# A target lattice parameter a for Sc2Ge2Se5 (P-3m1) and the share of Se replaced by S that yields it

Which share of Se replaced by S gives Sc2Ge2Se5 (P-3m1) a lattice parameter a of 3.89 Å? A result within 0.01 Å counts as a hit. Runs are made with rVV10 in the unnamed code. The calculations can be done only at 0, 40, 60, 80 and 100 %.

At 0 %, the first run gives 3.97 Å.

The first run sits at one end of the available settings. Its value is too high. Settings on one side remain to be tried. Next comes 40 %, with a result of 3.89 Å.

This result matches 3.89 Å within the tolerance. So the search is complete.